**Finding the pressure at which BiB (zinc blende) reaches a set width of the top valence band**

For BiB (zinc blende), find the pressure at which the width of the top valence band comes to 4.32 eV within 0.06 eV. Each run is a calculation with PBE in the unnamed plane-wave code. Runs can be done only at 0, 1.8, 4.2, 9, 18, 30, 45 and 60 GPa.

To begin, 0 GPa is tried, giving 4.05 eV.

Result of the first run: too low, at an extreme setting. That leaves the settings on one side only. Next: 4.2 GPa, which gives 4.30 eV.

Here the result meets the target of 4.32 eV within the tolerance, and the search is finished.